So, for In2AsN (P3m1), we're looking for the biaxial strain in the (0001) plane where the strain normal to the plane comes out at −0.6 %, within 0.1 %. Each run is a PBE+D3 calculation in CP2K 2026.2. The runs available to us cover -1, -0.5, +0.5 and +1 %, and nothing in between.

First we try −1 %, which gives 0.7 %. We are too high at this point. The physics helps here: a crystal that is stretched in a plane usually gets thinner across it. So we move to −0.5 %, and that gives 0.3 %.

Put a straight line through the last two results and it crosses the target around +0.62 %. The closest setting on offer is +0.5 %, which gives −0.3 %. A straight line through the last two runs hits the target at about +1.00 %. The nearest available setting is +1 %, and there we get −0.6 %. That is within the tolerance, so we stop.